The question is which of 13 films with (111) faces has a surface energy of 1.704 J/m², within 0.080 J/m². We calculate the surface energy one candidate at a time, with PET-OMat-S in UPET.

For each candidate the mean nearest-neighbour distance is known from earlier calculations, and the values are as follows.

```
candidate     crystal structure    film  mean nearest-neighbour distance (Å)
FeNi3(111)           Cu3Au type   8.1 Å                                2.455
Ba2Si(111)         antifluorite  13.9 Å                                3.495
K2PtBr6(111)              Fm-3m  12.2 Å                                2.735
Ni(111)                     fcc   6.0 Å                                2.459
Ni3Pt(111)           Cu3Au type   4.2 Å                                2.490
In2Au(111)         antifluorite   3.8 Å                                2.835
Ti(111)                     fcc   4.7 Å                                2.716
MnNi3(111)           Cu3Au type   6.1 Å                                2.489
CeAl3(111)           Cu3Au type   5.0 Å                                2.866
Nb3Sn(111)           Cu3Au type   7.2 Å                                2.903
Mg2Ge(111)         antifluorite  11.0 Å                                2.741
NbZn3(111)           Cu3Au type   9.1 Å                                2.681
Rb2S(111)          antifluorite   9.0 Å                                3.398
```

For films with (111) faces, earlier results suggest that where the mean nearest-neighbour distance is larger, the surface energy is mostly lower. That points us toward the next candidate.

1. For Ba2Si(111), the first candidate, the surface energy is 0.266 J/m².
2. The result falls short of the target. Next comes Nb3Sn(111), with a smaller mean nearest-neighbour distance of 2.903 Å, and it gives 1.568 J/m².
3. If we draw a straight line through the last two results, the target falls at a mean nearest-neighbour distance of roughly 2.841 Å. The closest candidate left is In2Au(111), at 2.835 Å, which yields 0.405 J/m².
4. With In2Au(111), the value went the wrong way despite the rule of thumb. Evidently the mean nearest-neighbour distance is not the only factor, and the search goes on. We are below the target, so we move to a smaller mean nearest-neighbour distance and take FeNi3(111) (2.455 Å). The result is 2.089 J/m².
5. Treating the last two results as lying on a straight line, we expect the target near a mean nearest-neighbour distance of 2.542 Å. We take Ni3Pt(111), whose mean nearest-neighbour distance of 2.490 Å is closest, and get 1.814 J/m².
6. Since the value is too high, we pick a candidate with a larger mean nearest-neighbour distance. That is NbZn3(111), at 2.681 Å, which yields 1.697 J/m².

So this is the crystal in question, and no further candidates need to be checked.